Finding the biaxial strain in the (0001) plane that gives ScCu3Se3 (R-3) a chosen band gap

Using PBE0 in VASP 6.6.1, we look for the biaxial strain in the (0001) plane at which ScCu3Se3 (R-3) has a band gap of 2.39 eV, give or take 0.01 eV. The geometries used here come from an earlier relaxation with r2SCAN. The available settings are -1.5, 0, +1.5 and +3 %. Calculations at any other setting cannot be requested.

We start at -1.5 % and obtain 2.32 eV. With the first result too low and the first setting already at the edge of the range, there is only one direction left to search. Running +1.5 % next gives 2.47 eV. Drawing a straight line through the last two results, we expect the target near -0.1 %. We run the closest available setting, 0 %, and get 2.40 eV. Since this is close enough to 2.39 eV, within the tolerance, no further runs are needed. The search took three runs in total.